Tuning the mean nearest-neighbour distance of InN (wurtzite) by biaxial strain in the (10-10) plane

For InN (wurtzite), the biaxial strain in the (10-10) plane is adjusted until the calculated mean nearest-neighbour distance lies within 0.001 Å of 2.174 Å. All runs use PBE in Quantum ESPRESSO 7.5. The set of permitted settings is restricted to -0.75, 0, +0.75 and +1.5 %.

The first run, at 0 %, gives 2.180 Å. The setting -0.75 % is chosen next, since the value so far is too high and stretching a crystal usually moves its atoms apart. The calculation at -0.75 % gives 2.173 Å. The result, 2.173 Å at -0.75 %, lies within the tolerance. The search ends after two runs.